The transverse strain of ZnHg4Se5 (R3m) as a function of strain along [0001] under uniaxial stress: work so far

The question for ZnHg4Se5 (R3m) is at which strain along [0001] under uniaxial stress its transverse strain reaches -0.509 %, within 0.060 %. We answer it with PBEsol calculations in VASP. The available settings are -2, -1, +1 and +2 %, and any answer must come from this list.

The first run, at -2 %, gives 0.661 %. Our current value was too high. Physics helps here: a crystal that is stretched in one direction usually shrinks across it. That fixes the side of the next setting, -1 %, and the run there gave 0.328 %.

The direction was right, but the step was too short. At +2 %, further along, the result is -0.648 %. Between -1 % and +2 % the value passes the target, so we tried +1 % next. The result is -0.327 %. The target of -0.509 % lies between the results for +1 % and +2 %, which are neighbouring settings, but neither result falls within the tolerance. The closest is +2 %, at -0.648 %. A straight line between the two results reaches the target at about +1.6 %.